For LiZnP (half-Heusler), the band gap depends on the pressure. The aim is to find the setting that gives 1.43 eV within a tolerance of 0.01 eV, and r2SCAN calculations in Quantum ESPRESSO 7.5 are used for this. Prior to these calculations, each crystal structure was relaxed with PBEsol. Only a limited set of settings is available for the calculations, namely 0, 3, 6 and 12 GPa.

The first run, at 0 GPa, gives 1.55 eV. The first run is made at an extreme setting and yields a value that is too high. The remaining settings all lie on one side of it, so 3 GPa is chosen next. The result is 1.48 eV. A straight line through the last two runs reaches the target at about 5.1 GPa. The nearest available setting is 6 GPa, which gives 1.42 eV. The required value, 1.43 eV, is reproduced within the tolerance, and the search is concluded.

A summary of all runs is given in the following table, arranged in the order in which they were made.

```
pressure (GPa),band gap (eV)
0,1.55
3,1.48
6,1.42
```